Which of 10 crystals that contain copper has a Fermi velocity of 9.5 ×10⁵ m/s, within 0.2 ×10⁵ m/s? The Fermi velocity is calculated for one candidate at a time, with r2SCAN+rVV10 in VASP. Structure relaxation was done earlier, with PBE+D3(BJ). The mean atomic mass is already available for each candidate. It is shown in the table.

```
candidate,structure,mean atomic mass (u)
CuScO2,P4/mmm,35.12
CuSe,rock salt,71.26
CuSe,P4/nmm,71.26
AlCuBrN,R3m,46.11
AlCuO2,P4/mmm,30.63
InCuO2,P4mm,52.59
ScCuAsCl,R3m,54.72
CuSbSe2,P4mm,85.81
CuSe,Pmmn,71.26
GaCuO2,P4mm,41.32
```

For crystals that contain copper, earlier results link a higher mean atomic mass with a higher Fermi velocity in most cases. The choice of the next candidate followed this rule. First, ScCuAsCl is tried. It gives a Fermi velocity of 2.6 ×10⁵ m/s. The result is below the target. So the next candidate has a higher mean atomic mass: CuSbSe2, at 85.81 u. It gives 9.5 ×10⁵ m/s. The crystal meets the condition. The search took two runs.